We're looking through 13 crystals that contain scandium for a minimum direct gap of 2.80 eV, with a tolerance of 0.10 eV. The minimum direct gap of each candidate is calculated with PBEsol in the unnamed code as we go. We can write down the formation energy for each candidate, since earlier calculations already give it:

\begin{tabular}{lrr}
\hline
candidate & structure & formation energy (eV/atom) \\
\hline
LuYSc2O6 & Imm2 & -3.54 \\
ScAl2Ga3N6 & P3m1 & -1.03 \\
Y2ScInN4 & R3m & -1.36 \\
Sc3AlN4 & Pmmm & -1.81 \\
ScTa3O9 & Pnma & -3.01 \\
Ba2ScSbO6 & P4/mmm & -2.70 \\
Sr2ScNbO6 & Fm-3m & -3.20 \\
ScNbO4 & P-4m2 & -3.04 \\
Ba2ScNbO6 & P4/mmm & -3.17 \\
ScGa2In3N6 & Cm & -0.44 \\
KScSn2O6 & P4/mmm & -1.90 \\
Sr2ScTaO6 & C2/c & -3.29 \\
MgSc2HfO6 & P-3m1 & -3.22 \\
\hline
\end{tabular}

Because earlier results for crystals that contain scandium show a higher formation energy mostly paired with a smaller minimum direct gap, the formation energy guides which candidate to try.

Starting with Ba2ScSbO6, we get a minimum direct gap of 0.81 eV.

This undershoots. The search turns to LuYSc2O6, whose formation energy is lower at -3.54 eV/atom. The result is 3.39 eV.

From a straight line through the last two results, we'd want a formation energy around -3.35 eV/atom. That points to Sr2ScTaO6 (-3.29 eV/atom), with a result of 3.47 eV.

Here the rule of thumb fails, since Sr2ScTaO6 ends up further from the target, so something besides the formation energy plays a part. Since the result is too high, the next candidate should have a higher formation energy. We take ScTa3O9 (-3.01 eV/atom) and get 2.72 eV.

The crystal ScTa3O9 meets the target with 2.72 eV, after four runs.